A series of PBEsol calculations with GPAW 26.7.0 was used to identify the pressure at which the product of resistivity and mean free path of WSi2 (I4/mmm) comes to 45.8 ×10⁻¹⁶ Ω m², within 0.2 ×10⁻¹⁶ Ω m². Calculations are available only at the following settings: 0, 4, 8, 12 and 16 GPa.

An initial calculation at 0 GPa yields 47.1 ×10⁻¹⁶ Ω m². The first run used the extreme setting and returned a value that was too high. This left settings on a single side of it, of which 8 GPa was tried next. The result was 44.6 ×10⁻¹⁶ Ω m². A linear estimate from the last two results places the target near 4.2 GPa. At the closest available setting, 4 GPa, we obtain 45.8 ×10⁻¹⁶ Ω m². The tolerance is thus satisfied, and the search terminates after three runs.